Target: a Fermi velocity of 4.227 ×10⁵ m/s, with a tolerance of 0.090 ×10⁵ m/s, from a pool of 9 crystals of the CdI2 type. We calculate candidates one by one with LDA in GPAW. We used structures already relaxed with r2SCAN+D3(BJ) and did not relax them again.

We already have the mean atomic mass of each candidate, shown below.

```
candidate  mean atomic mass (u)
SiTe2                     94.43
BiS2                      91.03
TiSe2                     68.60
TaS2                      81.69
NbTe2                    116.04
VSe2                      69.63
PtSe2                    117.67
HfTe2                    144.56
TiS2                      37.33
```

In earlier results for crystals of the CdI2 type, the Fermi velocity was mostly higher where the mean atomic mass was higher. This tells us which candidate to try next.

For PtSe2, the first candidate, the Fermi velocity is 3.799 ×10⁵ m/s.

Too low, which points to a higher mean atomic mass. HfTe2, at 144.56 u, gives 4.239 ×10⁵ m/s.

The search stops with this crystal, since it is the one we were looking for.